We searched for the biaxial strain in the (11-20) plane that brought the density of Y2O3 (P-3m1) to 5.37 g/cm³, within 0.01 g/cm³, using PBE calculations performed with GPAW. The grid of settings comprised 0, +1, +2 and +3 % only.

The first run, at 0 %, gave 5.49 g/cm³.

The run so far had given a value that was too high. The next setting, +1 %, was taken on the side indicated because stretching a crystal usually lowers its density. It yielded 5.43 g/cm³.

A linear estimate from the last two runs placed the target near +2.0 %, so the next run was made at +2 %, the closest available setting. It gave 5.37 g/cm³.

The value was within the tolerance, and the search was complete after three runs.